### Tuning the mean nearest-neighbour distance of Ge3Sn (P3m1) through the share of Ge replaced by Si

To find the share of Ge replaced by Si at which Ge3Sn (P3m1) attains a mean nearest-neighbour distance of 2.444 Å, within 0.004 Å, we performed a series of GFN1-xTB calculations with tblite 0.8.0. Since runs are possible only at 0, 33.3, 55.6 and 100 %, the answer is restricted to these values.

The search started from 33.3 %, which gives a value of 2.484 Å. As this exceeds the target and the direction of the dependence was not yet known, we made a second run at 55.6 % and obtained 2.480 Å. The direction of the last step was correct, but its size was insufficient. A run further along, at 100 %, gives 2.442 Å. This value lies within the tolerance, so the search was complete after three runs. An interpolation between the calculated points places the exact value of 2.444 Å at approximately 97.7 %.